# A target volume per atom for Co2Ni2RuSi10 (R-3m) and the biaxial strain in the (0001) plane that yields it

Which biaxial strain in the (0001) plane gives Co2Ni2RuSi10 (R-3m) a volume per atom of 13.33 Å³? A result within 0.02 Å³ counts as a hit. Runs are made with SevenNet-l3i5 in SevenNet. Only a fixed set of settings is available. These are -2, -1, 0, +1 and +2 %.

The first run is at 0 %. It gives 13.43 Å³. Our value is too high. It is known that stretching a crystal usually gives it more volume. This points to -2 % as the next setting. With -2 %, the value is 13.25 Å³. The last two runs give a linear estimate of about -1.1 %. The nearest available setting is -1 %. There we get 13.34 Å³. The result agrees with 13.33 Å³ within the tolerance. The search ends after three runs.